Setting the strain normal to the plane of TaCu3S4 (P-43m) by adjusting the biaxial strain in the (001) plane

Using SIESTA 5.4.2 at the vdW-DF-cx level, I search for the biaxial strain in the (001) plane that brings the strain normal to the plane of TaCu3S4 (P-43m) to 0.221 %, with a tolerance of 0.040 %. The settings available to me were -1.6, -0.8, +0.8 and +1.6 %, and I have no results in between.

My first run, at -1.6 %, gives 0.465 %.

At this point my result was too high. It is known that a crystal that is stretched in a plane usually gets thinner across it, so the next setting I chose was -0.8 %, and it yielded 0.234 %. This matches the target of 0.221 % within the tolerance, so I stopped the search after two runs.